### Finding the biaxial strain in the (001) plane that gives InPt3 (Cu3Au type) the wanted mean nearest-neighbour distance

We want to find the biaxial strain in the (001) plane at which InPt3 (Cu3Au type) has a mean nearest-neighbour distance of 2.787 Å, give or take 0.002 Å. To find it, we run LDA in GPAW 26.7.0. Runs exist for -1.5, -1, -0.5 and 0 %. Those are the only settings we can pick from.

The first run, at 0 %, gives 2.800 Å.
The current value is too high. It is known that stretching a crystal usually moves its atoms apart. Following that, the next setting is -0.5 %, with a result of 2.786 Å.
That meets the target of 2.787 Å within the tolerance. The search took two runs in total.